The target for Ge9Pb (Imm2) is a mean nearest-neighbour distance of 2.5169 Å, within 0.0006 Å. The setting to find is the strain along [100] under uniaxial stress, and PBEsol calculations in CP2K are used for it. Calculations can be done at -4.5, -3, -1.5 and 0 % and at no other setting.

A first run at -1.5 % comes out at 2.5152 Å. We are too low at the moment. Since stretching a crystal usually moves its atoms apart, 0 % is the sensible next step. It comes out at 2.5167 Å. This meets the target, and we stop.